**Screening crystals that contain germanium by band gap**

Here the question is which of 11 crystals that contain germanium reaches a band gap of 3.266 eV, within 0.100 eV. We answer it by calculating one candidate after another with r2SCAN in GPAW 26.7.0.

The following table reports the formation energy of each candidate as known from earlier calculations.

```
candidate             formation energy (eV/atom)
TiGe2SnO6 (Fm-3m)                        -1.5798
NiRuSiGe (Pmn2_1)                        -0.4382
Si6GeC5 (P31m)                           -0.0307
Ge3Sn2Pb3 (P3m1)                          0.2178
CuAgHgGeSe4 (Ama2)                       -0.1973
GeO2 (rutile)                            -1.8217
CaMgGe4O10 (P1)                          -2.1720
Ti3WSi5Ge3 (P2)                          -0.3582
TiGe2O6 (C2/c)                           -2.2416
ScGeSbTe2Se2 (I-4m2)                     -0.5798
Si5Ge7 (R3)                               0.0300
```

Earlier results indicate that, within crystals that contain germanium, the band gap is mostly smaller where the formation energy is higher. This trend guides the selection. The search starts with TiGe2SnO6, whose band gap comes out at 2.174 eV. The value lies below the target, and TiGe2O6, with a lower formation energy of -2.2416 eV/atom, comes next. The calculation yields 3.737 eV. A straight line through the last two results puts the target at a formation energy of about -2.0422 eV/atom. Of the candidates left, CaMgGe4O10 comes nearest with -2.1720 eV/atom, and it gives 3.314 eV. This meets the target of 3.266 eV, so this crystal is the one sought.